The search for a specified ionisation energy among films with (001) faces

Using PBEsol in the unnamed plane-wave code, we calculate the ionisation energy of one candidate after another from 8 films with (001) faces until one comes within 0.100 eV of 1.458 eV. The table below lists the band gap of each candidate, taken from earlier calculations.

```json
[
  {"candidate": "SiO2(001)", "crystal structure": "P4_12_12", "film": "10.6 Å", "band gap (eV)": 3.73},
  {"candidate": "Ag2SeO4(001)", "crystal structure": "Fddd", "film": "6.3 Å", "band gap (eV)": 0.99},
  {"candidate": "HfO2(001)", "crystal structure": "rutile", "film": "9.6 Å", "band gap (eV)": 4.00},
  {"candidate": "Cs2O(001)", "crystal structure": "Pnnm", "film": "4.2 Å", "band gap (eV)": 0.26},
  {"candidate": "BeInN(001)", "crystal structure": "Cmce", "film": "5.0 Å", "band gap (eV)": 0.86},
  {"candidate": "ZrS2(001)", "crystal structure": "P2_1/c", "film": "15.6 Å", "band gap (eV)": 0.87},
  {"candidate": "WPbO4(001)", "crystal structure": "I4_1/a", "film": "14.9 Å", "band gap (eV)": 3.03},
  {"candidate": "PtSbAs(001)", "crystal structure": "P2_13", "film": "6.2 Å", "band gap (eV)": 0.32}
]
```

Within films with (001) faces, earlier calculations suggest that a larger band gap usually comes with a higher ionisation energy. That tendency guides which candidate is tried next.

First, HfO2(001) is calculated, giving 6.085 eV. Since the value exceeds the target, the next candidate should have a smaller band gap. This is PtSbAs(001), at 0.32 eV, which yields 4.851 eV. That is too high, so the next candidate is a crystal with a smaller band gap: Cs2O(001), whose band gap is 0.26 eV. It gives 1.506 eV. This is the crystal that was sought, so the search stops after three runs.